Which of 9 crystals of space group P2_1/m has a density of 11.3 g/cm³, within 0.3 g/cm³? To find out, I calculated the density of the candidates one at a time with MACE-MPA-0 in MACE.

For all candidates the mean atomic mass was already available, as follows:

| candidate | mean atomic mass (u) |
|---|---|
| HfSnO4 | 60.20 |
| Ni2SiGe | 54.53 |
| TaVO5 | 44.56 |
| Mg3ZnO4 | 25.29 |
| TiVSi2 | 38.74 |
| Ni2Pt | 104.16 |
| PdIrSi2 | 88.70 |
| InAu2Sb | 157.63 |
| Zr2NiPt | 109.06 |

To choose the next candidate, I relied on earlier results for crystals of space group P2_1/m: those with a higher mean atomic mass mostly show a higher density.

For Zr2NiPt, the first candidate, the result was 9.9 g/cm³. As the value was too low, I moved to InAu2Sb, whose mean atomic mass of 157.63 u is higher. It gave 11.4 g/cm³. The search can stop here, as this crystal matches the target value, 11.3 g/cm³.